**Finding the biaxial strain in the (0001) plane that gives Mo4Se7S (P3m1) the wanted effective hole mass**

This entry tracks the search for the biaxial strain in the (0001) plane that brings the effective hole mass of Mo4Se7S (P3m1) to 0.99 mₑ, within 0.02 mₑ, using PBE+D3(BJ) calculations in GPAW 26.7.0. We only have calculations at -1.6, -0.8, 0, +0.8 and +1.6 %, so those are the settings to choose from.

A first calculation at 0 % comes out at 1.09 mₑ. The target is lower than that, but one point isn't enough to know which way to go. A run at -1.6 % gives 1.34 mₑ. Going by a straight line through the last two runs, the target should be at about +0.64 %. Running at the nearest setting, +0.8 %, gives 1.00 mₑ. This is close enough to the target of 0.99 mₑ, and the search ends after three runs.